The aim was to find which of 9 crystals of four elements has an estimated Vickers hardness of 4.78 GPa to within 0.20 GPa. Candidates were calculated one after another with UPET at the PET-OMat-S level.

Earlier calculations provide the bulk modulus for every candidate. These values are given below.

| candidate | bulk modulus (GPa) |
|---|---|
| Ga4Sb2AsP (P-42m) | 53 |
| Ga2In3Sb4As (Imm2) | 41 |
| Ga2BAsP2 (I-4m2) | 90 |
| Al4Sb2AsP (Fmm2) | 60 |
| Al3In2Sb3As2 (Cm) | 49 |
| AlGa4P3N2 (R3m) | 96 |
| AlGa2In2As5 (I-4m2) | 56 |
| Al2GaP2N (Imm2) | 100 |
| Al5GaSb3P3 (Cm) | 58 |

Candidates were selected with the help of earlier results for crystals of four elements, which show that a higher bulk modulus mostly coincides with a higher estimated Vickers hardness.

The calculation for Al3In2Sb3As2, chosen as the first candidate, yielded 3.92 GPa.

A crystal with a higher bulk modulus was required, since the result was too low. For Al5GaSb3P3, with 58 GPa, the calculation yielded 4.74 GPa.

With this value, the crystal sought was found, and no further candidates were examined.